## Results of the minimum direct gap search over films that contain aluminium

Among 15 films that contain aluminium, I looked for one with a minimum direct gap of 3.95 eV, within 0.06 eV, calculating one at a time with PBE in Quantum ESPRESSO. Here is the mean nearest-neighbour distance for each candidate, taken from earlier calculations:

```json
[
  {"candidate": "InAlN2(100)", "crystal structure": "Pna2_1", "film": "5.8 Å", "mean nearest-neighbour distance (Å)": 1.879},
  {"candidate": "AlGaO3(11-20)", "crystal structure": "R3c", "film": "9.9 Å", "mean nearest-neighbour distance (Å)": 1.871},
  {"candidate": "ScAl3N4(010)", "crystal structure": "Cm", "film": "4.8 Å", "mean nearest-neighbour distance (Å)": 1.863},
  {"candidate": "AlGa3Sb2As2(11-20)", "crystal structure": "P3m1", "film": "10.5 Å", "mean nearest-neighbour distance (Å)": 2.520},
  {"candidate": "Al5In2N7(11-20)", "crystal structure": "–", "film": "11 Å, In at the surface", "mean nearest-neighbour distance (Å)": 1.929},
  {"candidate": "AlIn2Cu3O6(100)", "crystal structure": "C2/m", "film": "7.1 Å", "mean nearest-neighbour distance (Å)": 1.867},
  {"candidate": "Al2PN(11-20)", "crystal structure": "R3m", "film": "5.2 Å", "mean nearest-neighbour distance (Å)": 1.979},
  {"candidate": "Al3As2P(010)", "crystal structure": "Imm2", "film": "18.0 Å", "mean nearest-neighbour distance (Å)": 2.413},
  {"candidate": "Al2SbP(11-20)", "crystal structure": "R3m", "film": "16.6 Å", "mean nearest-neighbour distance (Å)": 2.450},
  {"candidate": "AlIn4As2P3(11-20)", "crystal structure": "R3m", "film": "6.3 Å", "mean nearest-neighbour distance (Å)": 2.520},
  {"candidate": "Al4N3F3(100)", "crystal structure": "C2", "film": "8.2 Å", "mean nearest-neighbour distance (Å)": 1.858},
  {"candidate": "Al2GaInP4(010)", "crystal structure": "Cm", "film": "4.0 Å", "mean nearest-neighbour distance (Å)": 2.334},
  {"candidate": "TaAlO4(110)", "crystal structure": "I4_1md", "film": "4.6 Å", "mean nearest-neighbour distance (Å)": 1.849},
  {"candidate": "Al2InN3(11-20)", "crystal structure": "P3m1", "film": "9.8 Å", "mean nearest-neighbour distance (Å)": 1.905},
  {"candidate": "AlAs(110)", "crystal structure": "zinc blende", "film": "16.2 Å", "mean nearest-neighbour distance (Å)": 2.468}
]
```

To choose, I relied on what earlier results show for films that contain aluminium: where the mean nearest-neighbour distance is larger, the minimum direct gap is mostly smaller.

First up was Al2SbP(11-20), with a result of 0.98 eV. That is too low, so the next candidate needed a smaller mean nearest-neighbour distance: Al4N3F3(100), with 1.858 Å. It gave 2.44 eV. Since the result was too low, I moved to a crystal with a smaller mean nearest-neighbour distance, TaAlO4(110) (1.849 Å), and got 3.92 eV. Since this is within the tolerance, this crystal is the answer, found after three runs.